Locating a desired elastic constant C33 among crystals that contain indium

We screened 15 crystals that contain indium for an elastic constant C33 of 294.11 GPa, within 10.00 GPa, by calculating one candidate at a time with PET-OMat-S in UPET.

For each candidate, the volume per atom had been obtained in earlier calculations. These values are shown below.

```
candidate	structure	volume per atom (Å³)
In2Ni2Bi	P3m1	19.921
AlIn7Sb5P3	P3m1	31.820
Ga2In3As2P3	R3m	25.403
InBSbN	P3m1	17.807
In3Au2Pd	R3m	23.167
Ta4AlInC2	P-6m2	15.169
In2AsP	R3m	28.022
Sc4InN5	R-3m	11.826
Ga4In4Bi3SbAs4	R3m	31.099
InAuPdSb	P3m1	22.164
InAlN2	R-3m	10.694
AlGa4InAs6	P3m1	24.717
AlInB2N4	P3m1	9.422
ScAl2InN4	P4/mmm	10.613
In8Sb3As4N	P3m1	30.423
```

The selection relied on a trend observed earlier for crystals that contain indium: where the volume per atom was larger, the elastic constant C33 was mostly lower.

The calculation for AlIn7Sb5P3, the first candidate, yielded 87.20 GPa. This result was too low, so a crystal with a smaller volume per atom was taken next: In3Au2Pd, with 23.167 Å³, gave 69.28 GPa. The value for In3Au2Pd did not follow the rule of thumb and lay further from the target. The volume per atom alone thus did not decide the outcome, and the search proceeded. To raise the result, we selected Sc4InN5, whose volume per atom of 11.826 Å³ was smaller, and obtained 371.96 GPa. A linear estimate from the last two results indicated a volume per atom of about 14.743 Å³. The nearest remaining candidate, Ta4AlInC2 (15.169 Å³), yielded 298.87 GPa. This value fell within the tolerance, so the crystal was accepted and the search was concluded.